The question here is at which biaxial strain in the (001) plane the band gap of SnO2 (rutile) comes within 0.020 eV of 2.700 eV. I answered it with GLLB-SC calculations in GPAW 26.7.0. I had relaxed the crystal structures with PBE before these calculations. I can only run the calculation at the following settings: -2, -1, 0, +1 and +2 %.

A first calculation at 0 % gives 2.593 eV. That is too low, and one run does not show which way to go, so I made a second run at -1 %. It gives 2.707 eV. This is within the tolerance, so I ended the search here. Interpolated between the runs, the value of exactly 2.700 eV lies at about -0.94 %.